The question is simple: for which share of Ag replaced by Cu does the volume per atom of InAgS2 (Ama2) come to 20.82 Å³, within a margin of 0.20 Å³? Calculations with PBEsol in VASP supply the answer. The calculations can only be run at a fixed set of settings, however: 0, 25, 50, 75 and 100 %.

At 25 %, the starting point, the result is 23.09 Å³.

Too high, then. Since one result says nothing about the direction of change, a further run follows at 75 %, producing 21.52 Å³.

If the last two results are joined by a straight line, the target lies at about 97 %. The nearest setting available, 100 %, gives 20.77 Å³.

Close enough to the target of 20.82 Å³, that result ends the search.

The full sequence of calculations, as described above, is set out in the table below.

```
share replaced (%)  volume per atom (Å³)
25                                 23.09
75                                 21.52
100                                20.77
```